The task was to set the thickness of a film with (010) faces so that AlBN2 (Pmc2_1) had a surface energy of 2.798 J/m², within 0.005 J/m². Calculations with PBEsol in GPAW answered it. The available settings were 5, 10, 15 and 20.1 Å. No others could be used.

The search began at 10 Å, which gave 2.905 J/m². That was too high. One run did not show which way to go, so we tried 20.1 Å. It gave 2.908 J/m². That moved away from the target. So the next run was at 5 Å, on the other side. It gave 2.801 J/m². This lay within the tolerance of the target, so we stopped.

All runs described above are collected here, in the order in which they were done.

```json
[
  {"thickness (Å)": 10, "surface energy (J/m²)": 2.905},
  {"thickness (Å)": 20.1, "surface energy (J/m²)": 2.908},
  {"thickness (Å)": 5, "surface energy (J/m²)": 2.801}
]
```